This entry follows a search through 13 crystals with the rock-salt structure for a longitudinal speed of sound of 7.4 km/s, within 0.2 km/s. Each candidate is calculated in turn with PET-OMAD-S, using UPET 0.3.1.

The table below lists the mean nearest-neighbour distance of each candidate, as found in earlier calculations.

| candidate | mean nearest-neighbour distance (Å) |
|---|---|
| NbP | 2.52 |
| CaSe | 2.93 |
| NiSe | 2.45 |
| InN | 2.33 |
| CdTe | 3.00 |
| ZrN | 2.28 |
| AgBr | 2.84 |
| ZrB | 2.43 |
| YN | 2.43 |
| GeTe | 2.95 |
| SiC | 2.02 |
| HfP | 2.59 |
| InAs | 2.83 |

Since earlier results for crystals with the rock-salt structure show a larger mean nearest-neighbour distance mostly going with a lower longitudinal speed of sound, the search follows that pattern when choosing candidates.

First up is AgBr. Its longitudinal speed of sound comes out at 3.0 km/s. That is too low, so next comes a crystal with a smaller mean nearest-neighbour distance: InN, at 2.33 Å. It gives 6.0 km/s. The last two results, joined by a straight line, point to a mean nearest-neighbour distance near 2.09 Å. Of the remaining crystals, SiC fits best (2.02 Å). Its result is 12.5 km/s. A straight line through the last two results puts the target at a mean nearest-neighbour distance of about 2.26 Å. Of the crystals left, ZrN comes nearest (2.28 Å) and gives 7.5 km/s. This is the crystal the search was after, found after four runs.